At which biaxial strain in the (001) plane does the mean nearest-neighbour distance of Cs2NaAlCl6 (Fm-3m) reach 2.618 Å, within 0.002 Å? We answer this with PBE+D3(BJ) calculations in VASP. Our setup supports runs at -3, -2, -1 and 0 % only.

We start at 0 % and obtain 2.648 Å. The value so far is too high. Since stretching a crystal usually moves its atoms apart, the search moves to −1 %, which gives 2.633 Å.

A linear estimate from the last two runs puts the target near −2.0 %. We run at −2 %, the closest available setting, and obtain 2.618 Å. The result matches the target of 2.618 Å within the tolerance, and the search stops after three runs.